### Pressure as a control on the minimum direct gap of H4SeC7 (Pbca)

We ask at which pressure the minimum direct gap of H4SeC7 (Pbca) reaches 2.36 eV, within 0.03 eV, and answer this with calculations using LDA in CP2K 2026.2. All calculations start from structures that HSE06+D3 had already relaxed. Only the settings 0, 1, 2 and 4 GPa enter the calculations, so the answer must come from among them.

The search starts at 0 GPa, where the result is 2.67 eV. With the first run at the edge of the range and its value too high, every remaining candidate lies on one side. The search turns to 1 GPa and obtains 2.49 eV. Drawing a straight line through the two latest results puts the target near 1.7 GPa. At 2 GPa, the closest setting on offer, the result is 2.36 eV. This meets the target of 2.36 eV within the tolerance, so no further runs are needed.

The next table sets out each of these runs in the order in which they were performed.

```
pressure (GPa)  minimum direct gap (eV)
0                                  2.67
1                                  2.49
2                                  2.36
```